This section determines the strain along [010] under uniaxial stress at which the uniaxial stress of TiCoPt2Si4 (Pm) reaches 1.871 GPa, within 0.200 GPa, using PBE calculations in VASP. Runs can be carried out at -1.5, -0.75, +0.75 and +1.5 %, and at no other setting.

At -1.5 %, the initial run gives -1.718 GPa.

Physical reasoning fixes the next step. The present value is too low, and more stretching needs more tensile stress, so the search continues with +0.75 %, giving 0.939 GPa.

The last two runs, joined by a straight line, point to roughly +1.54 %. At +1.5 %, the closest setting that can be used, the result is 1.907 GPa.

The target of 1.871 GPa is thereby met within the tolerance, and the search ends after three runs.